# Search over biaxial strain in the (0001) plane for a target minimum direct gap of SiSnC2 (P3m1)

Target: a minimum direct gap of 1.840 eV (tolerance 0.005 eV) for SiSnC2 (P3m1), to be reached by adjusting the biaxial strain in the (0001) plane. Method PBE, code GPAW. Runs are possible at -1.5, -1, -0.5 and 0 % only.

A first calculation at −1.5 % yields 1.800 eV.

The value from the first run, taken at a range limit, is under the target. The search continues on the one open side with −1 %, which gives 1.843 eV. This is within the tolerance, and the search ends after two runs.